The target for SiC (wurtzite) is a minimum direct gap of 2.89 eV, within 0.02 eV. The setting to find is the thickness of a hydrogen-capped film with (10-10) faces, and PBE calculations in VASP 6.6.1 are used for it. Calculations can be done at 5.4, 10.7, 16.1 and 21.4 Å and at no other setting.

The search begins at 21.4 Å, with a result of 2.83 eV. We started at the end of the range, and the result came out too low. That leaves settings on one side only. Next is 10.7 Å, which gives 3.01 eV. Now the target is bracketed by 10.7 Å and 21.4 Å. A run at 16.1 Å gives 2.88 eV. That matches 2.89 eV within the tolerance, so no more runs are needed.